The question addressed was at which thickness of a hydrogen-capped film with (10-10) faces the ionisation energy of SiC (wurtzite) attains 5.04 eV, within 0.01 eV. It was answered by PBEsol+D3(BJ) calculations performed with VASP. Prior to these calculations, the structures were relaxed with PBE. The accessible settings are restricted to 5.4, 8, 10.7 and 13.4 Å, and no runs are possible at any other value.

The search was started at 13.4 Å. The result was 4.90 eV.
A value below the target was obtained in the first run, which used a setting at one end of the range. The search is therefore continued on the one remaining side, with 8 Å. The result is 4.95 eV.
The direction of the last step was correct, but a larger change was required. At 5.4 Å, 5.04 eV was obtained.
This lies within the tolerance, and the search is ended.